This entry searches for the biaxial strain in the (0001) plane at which the mean nearest-neighbour distance of TiNbC (P3m1) is 2.117 Å, allowing 0.001 Å. PET-OMAD-S calculations in UPET supply the values. Runs are possible only at the following settings: -1.5, -1, -0.5 and 0 %.

Starting at -1 %, the calculation gives 2.121 Å. So far the result is too high. It is known that stretching a crystal usually moves its atoms apart. That points to -1.5 % as the next setting, and it gives 2.117 Å. The target of 2.117 Å is now met within the tolerance, so the search ends after two runs.